Tuning TiNbAlO6 (P4_2nm) to a set volume per atom through the strain along [110] under uniaxial stress

This entry searches for the strain along [110] under uniaxial stress at which TiNbAlO6 (P4_2nm) has a volume per atom of 10.44 Å³, within 0.01 Å³. All runs use PBEsol in VASP 6.6.1. Runs are available only at 0, +1, +2 and +3 %.

The search starts at 0 %. The result is 10.29 Å³.

The value so far is too low. Since stretching a crystal usually gives it more volume, the next setting is +2 %. It gives 10.44 Å³. That is close enough to 10.44 Å³. Search done after two runs.